The task is to find a maximum zone-centre phonon frequency without LO shift of 269.24 cm⁻¹, within 7.00 cm⁻¹, among 13 crystals of space group Fmmm. Candidates are calculated one at a time using PET-OMAD-S in UPET 0.3.1. Earlier calculations already provide the mean nearest-neighbour distance for every candidate, listed here.

```
candidate,mean nearest-neighbour distance (Å)
Ta2Ag,2.7920
Nb2W3,2.7343
Nb2Ag,2.7696
VW2,2.6259
ZrMoSi,2.6127
Al3W2,2.6777
TaW6,2.7274
TaW2,2.7281
Nb3W2,2.7443
GaTlTeSe,2.7093
Al2Mo,2.6663
GeSn,2.6814
VRe4,2.6048
```

Candidates are chosen using a trend seen in earlier results for crystals of space group Fmmm. Those with a larger mean nearest-neighbour distance mostly show a lower maximum zone-centre phonon frequency without LO shift. First, GeSn: the result is 202.99 cm⁻¹. This is too low, so the next candidate has a smaller mean nearest-neighbour distance: VW2, with 2.6259 Å. It gives 267.66 cm⁻¹. With this, the crystal that was looked for is found.